**Finding a suitable electron affinity among films that contain sulfur**

We ask which of 15 films that contain sulfur has an electron affinity of 4.490 eV, within 0.070 eV. The electron affinity is calculated with LDA in SIESTA 5.4.2, one candidate at a time. Before these calculations, the crystal structures had been relaxed with PBEsol. Earlier calculations provide the band gap for all of the candidates, summarised in the table that follows.

| candidate | crystal structure | film | band gap (eV) |
|---|---|---|---|
| Pb5Te2S3(11-20) | R-3m | 8.6 Å | 1.0 |
| BiS2(001) | C2/m | 22.0 Å | 0.9 |
| AgBi2S3Cl(010) | P2_1/m | 6.0 Å | 0.9 |
| Hg4TeSeS2(010) | Cm | 8.6 Å | 0.9 |
| ZnCd3Se2S2(010) | Cm | 4.1 Å | 2.6 |
| Na3LiS4(11-20) | P-6m2 | 8.6 Å | 1.2 |
| ZnCdSeS(11-20) | P3m1 | 4.0 Å | 2.8 |
| MgZn2S3(11-20) | P3m1 | 7.7 Å | 2.9 |
| Pb5SeS4(11-20) | R-3m | 8.4 Å | 1.1 |
| Na2SO4(010) | Fddd | 9.8 Å | 4.4 |
| WPbS4(001) | I4_1/a | 15.5 Å | 0.7 |
| LiGaS2(100) | Pmn2_1 | 17.1 Å | 2.0 |
| Zn3BeSeS3(11-20) | R3m | 3.8 Å | 3.5 |
| CdPb2SeS2(10-10) | P-3m1 | 7.1 Å | 1.0 |
| Li2ScBiS4(010) | C2/m | 9.4 Å | 1.1 |

Earlier results for films that contain sulfur show that those with a larger band gap mostly have a smaller electron affinity. This trend guides the choice among the candidates.

1. We begin with ZnCdSeS(11-20), for which the calculation gives 3.425 eV.
2. This is too low, so a crystal with a smaller band gap is chosen next: Na3LiS4(11-20), with a band gap of 1.2 eV. It gives 2.982 eV.
3. Against the guiding tendency, Na3LiS4(11-20) ends up further from the target, a reminder that the band gap is not all that counts. We carry on. As the value is too low, the next candidate should have a smaller band gap. For WPbS4(001), with 0.7 eV, the calculation gives 5.358 eV.
4. Since the value is too high, we move to a crystal with a larger band gap, namely Li2ScBiS4(010) at 1.1 eV. Its result is 4.020 eV.
5. Being below the target, this result leads us to AgBi2S3Cl(010), which has a smaller band gap of 0.9 eV. The calculation returns 4.524 eV.

Since this result falls within the tolerance, this is the crystal that was sought, found after five runs.